A target transverse speed of sound among elemental crystals

Below, 8 elemental crystals are examined one at a time until one has a transverse speed of sound within 0.1 km/s of 1.8 km/s. Each transverse speed of sound is calculated with PET-OMat-S in UPET.

Earlier calculations give the volume per atom for every candidate, as shown in the following table.

```
candidate  structure  volume per atom (Å³)
Sn          P6_3/mmc                 36.80
Sc               fcc                 24.66
Ag               fcc                 17.86
Si              Cmcm                 22.01
Co               hcp                 10.79
C            diamond                  5.71
Mg          P6_3/mmc                 22.76
Ru               fcc                 13.82
```

In earlier results for elemental crystals, the transverse speed of sound was mostly lower when the volume per atom was larger. The next candidate is chosen with this in mind.

Starting with Mg, we obtain 3.1 km/s. The value is too high, which points to a larger volume per atom. The next choice, Sc at 24.66 Å³, yields 2.6 km/s. Since the result exceeds the target, the next choice is Sn, whose volume per atom of 36.80 Å³ is larger. It yields 1.8 km/s. This crystal meets the target of 1.8 km/s, and the search stops after three runs.